Sought is the biaxial strain in the (001) plane that brings the mean nearest-neighbour distance of Ba2HfSe2S2 (I4/mmm) to 2.718 Å, to within 0.001 Å, as calculated with SG4 in VASP 6.6.1. Only the following settings are available: -1.2, 0, +1.2 and +2.4 %.

To begin, -1.2 % is tried, giving 2.716 Å. So far the result is too low, and stretching a crystal usually moves its atoms apart. This points to +1.2 % as the next setting. It gives 2.728 Å. Since the target falls between the values at -1.2 % and +1.2 %, 0 % is tried, giving 2.722 Å. Between the neighbouring settings -1.2 % and 0 % the result passes the target of 2.718 Å, yet both miss the tolerance. So the search ends without a match. -1.2 % comes closest with 2.716 Å, and a straight line between the two points gives about -0.8 % for the target.